Finding the biaxial strain in its plane that gives WTeSe (single layer) the wanted electron affinity

So here's the problem: for WTeSe (single layer), what biaxial strain in its plane gives an electron affinity of 3.41 eV, to within 0.03 eV? We'll work it out with HSE06@PBE calculations in GPAW 26.7.0. One thing to keep in mind: the structures were relaxed beforehand with a different method, PBEsol. The set of possible runs is limited to -2.4, -1.2, 0, +1.2 and +2.4 %.

We start at 0 % and get 3.20 eV.
That's under the target, and a single run doesn't show the direction. So we try −2.4 %, and that gives 3.12 eV.
Since the step went the wrong way, the next run goes to the other side, at +2.4 %, and gives 3.51 eV.
A linear estimate from the last two points puts the target near +1.2 %. So we go to +1.2 %, the closest available setting, and get 3.34 eV.
The search ends without a match. Settings +1.2 % and +2.4 % are neighbours, and the target of 3.41 eV lies between their results, but neither result is within the tolerance. The closer of the two is +1.2 %, at 3.34 eV. Drawing a straight line between the two results, the target would be reached at about +1.7 %.

The table below gathers the runs we just walked through, listed in the order they were done.

```
strain (%)  electron affinity (eV)
0                             3.20
−2.4                          3.12
2.4                           3.51
1.2                           3.34
```